### Minimum direct gap across crystals that contain aluminium: looking for a match to the target

Using PW91 in FLEUR, the minimum direct gap was calculated for one candidate at a time, to find which of 8 crystals that contain aluminium reaches 1.5 eV, within 0.1 eV. Structures were relaxed with PBEsol first, and the properties were then calculated on those fixed structures with a different method. For each candidate the mean atomic mass is already known. It is listed here.

```
candidate  structure  mean atomic mass (u)
GaAl3N4         P3m1                    26
LuAlN2        P4/mmm                    57
YAlO3           R-3c                    33
GaAlAs2         P3m1                    62
AlGaSbAs        P3m1                    73
ScZnAlO4         R3m                    29
Sc2AlInN4       P2/m                    36
ScAlInN3        I4mm                    38
```

Among crystals that contain aluminium, a higher mean atomic mass has mostly gone with a smaller minimum direct gap in earlier results, and the search uses this. Starting with LuAlN2, the calculated minimum direct gap is 0.5 eV. The value falls short, which points to a crystal with a lower mean atomic mass. Next is ScAlInN3 (38 u), giving 1.0 eV. Too low, so we looked for a lower mean atomic mass. The choice is YAlO3, whose mean atomic mass is 33 u, and the result is 5.2 eV. The last two results, joined by a straight line, suggest a mean atomic mass of about 37 u. The nearest candidate still available is Sc2AlInN4 at 36 u. It gives 1.5 eV. That matches the target of 1.5 eV, and the search ends with this crystal.